## Which of the point defects in crystals that contain molybdenum has the wanted change in volume per atom?

Our aim was to find a candidate among 12 point defects in crystals that contain molybdenum with a change in volume per atom within 0.100 % of 2.213 %. The calculations were done one crystal at a time in the unnamed plane-wave code with PBE+D3(BJ).

For each candidate, the distance to the site's neighbours is known from previous calculations:

| candidate | crystal structure | defect | mean distance to neighbours (Å) |
|---|---|---|---|
| TiReMo2S8 | Pmm2 | Se-doped, cell of 24 atoms | 2.5266 |
| MoS2 | P6_3/mmc | P-doped, +0.75% biaxial strain in the (0001) plane, cell of 24 atoms | 2.4121 |
| WMoS4 | P-6m2 | 11.1% V | 2.3447 |
| Mo4Se5S3 | Cm | Sb-doped, cell of 24 atoms | 2.6534 |
| TaMoSe4 | P-6m2 | Br-doped, cell of 24 atoms | 2.6737 |
| ReMo3S8 | Imm2 | 6.25% Sb | 2.7563 |
| TaMo3Se2S6 | Pm | Br-doped, cell of 24 atoms | 2.6045 |
| TaMoS4 | P-6m2 | 14.3% Sb | 2.5757 |
| NbMoS4 | P-6m2 | 6.25% N, +3% biaxial strain in the (0001) plane | 2.0310 |
| WMo3Se3S5 | Pm | Re-doped, cell of 24 atoms | 2.4231 |
| VMoS4 | P-3m1 | 4.17% Br | 2.6038 |
| WMo3Te7S | Pm | As-doped, cell of 48 atoms | 2.5418 |

Among point defects in crystals that contain molybdenum, earlier results show that a larger change in volume per atom is mostly found where the distance to the site's neighbours is larger. This guided our choice.

1. For As-doped WMo3Te7S, our first candidate, we get a change in volume per atom of -0.414 %.
2. That falls short of the target. Moving to a larger distance to the site's neighbours, we tried ReMo3S8 with 6.25% Sb at 2.7563 Å, which gives 2.263 %.

That is close enough, so this is the one.